# Which value of the biaxial strain in the (0001) plane brings CaMgC2O6 (R-3) to the wanted minimum direct gap

My goal was a minimum direct gap of 5.36 eV for CaMgC2O6 (R-3), within 0.01 eV, by adjusting the biaxial strain in the (0001) plane. I did the calculations in GPAW at the WC level. The crystal structures I started from were relaxed with PBEsol. Any run I do has to be at one of -3.6, -2.4, -1.2 and 0 %, as no other settings are possible.

I started at 0 % and got 5.47 eV. The value from my first run was too high, and that run had used the last setting available in that direction. That left one side only, so I tried -2.4 % and got 5.40 eV.

The last two runs, joined by a straight line, point to about -3.8 %. I went with -3.6 %, the closest I could do, which gave 5.36 eV. Close enough to the target, so I stopped here.